Search over biaxial strain in the (001) plane for a given band gap of BaSrTiSnO6 (F-43m)

This part of the data set records a search for the biaxial strain in the (001) plane that brings the band gap of BaSrTiSnO6 (F-43m) to 5.19 eV, to within 0.01 eV, using calculations with HSE06+D3(BJ)-ATM in the unnamed code. The crystal structures used here had already been relaxed with LDA before these calculations were run. Runs can be carried out at -4.5, -3, -1.5 and 0 % and at no other settings.

Starting at 0 %, the value obtained is 4.98 eV.

The search began at one end of the settings, where the result turned out too low. Only one direction was left open after that, and the following run, at -1.5 %, gave 5.04 eV.

According to a linear estimate based on the last two runs, the target is reached at about -5.3 %. The nearest available setting is -4.5 %, where the result is 5.19 eV.

That result lies close enough to the target of 5.19 eV, and no further runs were needed.